The task is to determine the share of Br replaced by I at which the volume per atom of CaBr2 (Pnnm) reaches 33.154 Å³, within 0.400 Å³. This is addressed by calculations with r2SCAN in VASP. Only the following settings can be evaluated: 0, 12.5, 62.5, 75 and 100 %.

A first calculation at 12.5 % yields 34.146 Å³.

This is above the target. As a single run does not show in which direction to move, a second run is made at 62.5 %. It gives 38.781 Å³.

Drawing a straight line through the two most recent results gives an estimate of about 2 %. At 0 %, the nearest setting available, the value is 33.073 Å³.

This is within the tolerance of the target, and the search ends.